The goal is a density of states near the Fermi level of 0.697 states/eV per atom for Rb (bcc), give or take 0.020 states/eV per atom. The question is what share of Rb replaced by Na gets there. We use LDA calculations in CP2K 2026.2 to find out. The structures themselves were not relaxed here. That was done before, with PBEsol. Runs were possible at a fixed set of settings only. These were 0, 33.3, 66.7, 83.3 and 100 %.

We start at 83.3 %. The result is 0.543 states/eV per atom. This falls short of the target. A single run cannot show the trend, so we test 100 %. It gives 0.473 states/eV per atom. Fitting a straight line to the last two runs gives about 47 %. So the next run is at 33.3 %. It gives 0.707 states/eV per atom. That meets the target of 0.697 states/eV per atom, so the search is over.